Target: electron affinity of SrF2 (fluorite) equal to 0.538 eV, tolerance 0.010 eV. Variable: thickness of a film with (110) faces. Method: r2SCAN. Program: VASP. Runs are available only at the following settings: 4.1, 8.2, 12.2 and 16.3 Å.

Run 1, at 12.2 Å: 0.481 eV. Since the value falls short of the target and a single point gives no slope, a run at 16.3 Å follows. Result: 0.471 eV. Since the last step increased the deviation, the search moves to 8.2 Å, on the other side. It gives 0.534 eV. The search is terminated: the tolerance is satisfied after three runs.